Runs with r2SCAN in VASP are used to pin down the biaxial strain in its plane at which the effective electron mass of Pt4SeS7 (single layer) equals 0.908 mₑ, to within 0.020 mₑ. The set-up allows 0, +0.5, +1 and +2 % only, so any answer has to come from one of these.

A first calculation at +0.5 % comes out at 0.789 mₑ. The value is below the target. With only one point the direction is unknown, so we try +2 %, which gives 0.558 mₑ. On a straight line through the last two results, the target would lie at about -0.27 %. The nearest setting to hand is 0 %. It gives 0.912 mₑ. This meets the target of 0.908 mₑ to within the tolerance, and the search ends.